We look for the strain along a shortest lattice vector under uniaxial stress that brings the electron affinity of BiSbTe2Se (single layer) to 4.49 eV, allowing a deviation of 0.02 eV. The runs are PBE calculations carried out in GPAW. All structures had been relaxed with PBEsol before the properties were calculated with a different method. Calculations are available only at -3, -1.5, 0, +1.5 and +3 %, so the answer has to be chosen from among these settings.

We begin at 0 % and obtain 4.37 eV. Since the result is too low and a single point gives no direction, a second run at -3 % is needed. It yields 4.22 eV. The linear estimate from the last two runs is about +2.4 %, so the next run is at the nearest available setting, +3 %. It gives 4.59 eV. A linear estimate based on the last two runs gives about +1.4 %. The nearest possible setting, +1.5 %, yields 4.48 eV. This meets the target of 4.49 eV within the tolerance, which ends the search.